**Tuning the volume per atom of SrI2 (fluorite) by biaxial strain in the (001) plane**

This memo reports a search for the biaxial strain in the (001) plane at which SrI2 (fluorite) has a volume per atom of 43.80 Å³, to within 0.20 Å³. All runs use PBE in CP2K. Runs are available only at -1.5, 0, +1.5 and +3 %.

The first run, at 0 %, gives 44.23 Å³.

The value so far is too high. Since stretching a crystal usually gives it more volume, the next run moves to -1.5 %, which gives 43.14 Å³.

The search ends without a match. The target of 43.80 Å³ lies between the results for -1.5 % and 0 %, two neighbouring settings, but neither is within tolerance. The closest is 0 %, with 44.23 Å³. A straight line between the two results reaches the target at about -0.6 %.